**Determination of the pressure that yields a prescribed density in TiTaSiC (R3m)**

A sequence of runs with SevenNet-l3i5 in SevenNet 0.13.0 is carried out to identify the pressure at which the density of TiTaSiC (R3m) equals 8.603 g/cm³ within 0.010 g/cm³. The settings considered here are restricted to 0, 1.5, 3, 4.5 and 6 GPa.

Starting at 0 GPa, the calculation gives 8.359 g/cm³. It is known that pressure raises the density. With the current value too low, the calculation was therefore repeated at 3 GPa, which yielded 8.508 g/cm³.

A straight line through the last two runs reaches the target at about 4.9 GPa. The nearest available setting, 4.5 GPa, gives 8.577 g/cm³. The last step went in the right direction but not far enough, so 6 GPa is tried next. It gives 8.643 g/cm³. The target of 8.603 g/cm³ lies between the results for the neighbouring settings 4.5 GPa and 6 GPa, but neither result falls within the tolerance. The closest is 4.5 GPa, with 8.577 g/cm³. Linear interpolation between the two results places the target at about 5.1 GPa.